Target: a surface energy of 1.04 J/m², within 0.08 J/m². The candidates are 11 films with (001) faces that contain silver. Their surface energy is calculated one by one with r2SCAN in the unnamed code.

Each candidate already has a calculated mean nearest-neighbour distance. The values are as follows.

| candidate | crystal structure | film | mean nearest-neighbour distance (Å) |
|---|---|---|---|
| Al5Ag(001) | P2/m | 13.9 Å | 2.816 |
| Al3Ag(001) | P2/c | 12.1 Å | 2.801 |
| Ag2SeO4(001) | Fddd | 12.5 Å | 1.858 |
| ZrAg(001) | P4/nmm | 6.5 Å | 2.882 |
| Ag2SO3(001) | P2_1/c | 14.1 Å | 1.772 |
| Ag(001) | fcc | 10.3 Å | 2.879 |
| CuAgSn(001) | I4/mmm | 6.4 Å | 2.684 |
| Cu2AgSn(001) | Cmcm | 6.6 Å | 2.682 |
| Zr2Ag(001) | I4/mmm | 11.9 Å | 2.999 |
| AlAg8(001) | I4/mmm | 4.1 Å | 2.774 |
| Ag2CO3(001) | P2_1/m | 4.9 Å | 1.555 |

The candidates are films with (001) faces that contain silver. For such films with (001) faces that contain silver, earlier results link a larger mean nearest-neighbour distance with a higher surface energy in most cases. The choice relies on this link.

1. The first candidate is Ag2SeO4(001). Its surface energy comes out at 0.37 J/m².
2. That is too low. The next candidate has a larger mean nearest-neighbour distance. It is Cu2AgSn(001), with a mean nearest-neighbour distance of 2.682 Å. It gives 0.94 J/m².
3. The last two results suggest, on a straight line, a mean nearest-neighbour distance of about 2.827 Å. The nearest candidate still open is Al5Ag(001) (2.816 Å). Its result is 0.91 J/m².
4. With Al5Ag(001), the result drifted away from the target. So the mean nearest-neighbour distance is only a rough guide. The search goes on. As the result is too low, ZrAg(001) is chosen next, its mean nearest-neighbour distance of 2.882 Å being larger. It produces 2.61 J/m².
5. The result is above the target. So a crystal with a smaller mean nearest-neighbour distance comes next: Ag(001), at 2.879 Å. It yields 0.99 J/m².

That is the crystal looked for. No further candidates are needed.